Here it is shown how one of 16 crystals of four elements can be found with a net spin moment per atom within 0.05 μB of 0.90 μB. Each calculation is made with PBE in GPAW 26.7.0 and covers a single candidate. Before these calculations, the crystal structures had been relaxed with PBEsol. For each candidate, the density of states near the Fermi level has been calculated before. The values are as follows.

\begin{tabular}{lrr}
\hline
candidate & structure & DOS within 0.2 eV of the Fermi level (states/eV per atom) \\
\hline
SrCaMn2O5 & Pmmm & 0.12 \\
CaZrRu2O6 & R32 & 0.61 \\
Ti2Si3Sn2C3 & P3m1 & 0.54 \\
AlRuSb2O6 & C2/m & 0.35 \\
YGaFe3Bi & P-6m2 & 0.88 \\
Sr2CuSbO6 & Fm-3m & 0.32 \\
LaCoCuSi2 & I-4m2 & 0.69 \\
Ti2Sn2Pb3C3 & P3m1 & 0.73 \\
MnFeCo2Ni4 & Pmm2 & 1.03 \\
ZrCrCN & R3m & 0.53 \\
Sr2NbRuO6 & I4/m & 0.33 \\
CaMnFeAs2 & I-4m2 & 0.65 \\
MnSnBiN & P3m1 & 0.54 \\
ScTi2FeO6 & R3 & 0.37 \\
Ti2MnCN2 & P3m1 & 0.53 \\
Sr2Mn2SiGe & Pmm2 & 0.75 \\
\hline
\end{tabular}

For crystals of four elements, the density of states near the Fermi level and the net spin moment per atom have mostly risen together in earlier results: a higher density of states near the Fermi level went with a larger net spin moment per atom. The next candidate is chosen on this basis. A value of 0.30 μB is obtained for ScTi2FeO6, the first candidate. The value is too low. The next candidate is therefore LaCoCuSi2, whose density of states near the Fermi level of 0.69 states/eV per atom is higher, and 0.14 μB is found for it. For LaCoCuSi2, the result moved away from the target rather than towards it. It can be seen that density of states near the Fermi level is not the only thing that matters. The search is therefore carried on. A higher density of states near the Fermi level should bring the value up, so MnFeCo2Ni4 is chosen, with 1.03 states/eV per atom. Its result is 1.28 μB. A straight line through the last two results puts the target at a density of states near the Fermi level of about 0.92 states/eV per atom. Of the remaining candidates, YGaFe3Bi comes nearest, with 0.88 states/eV per atom, and gives 0.88 μB. Since the result is close enough to the target, 0.90 μB, this crystal is taken as the answer.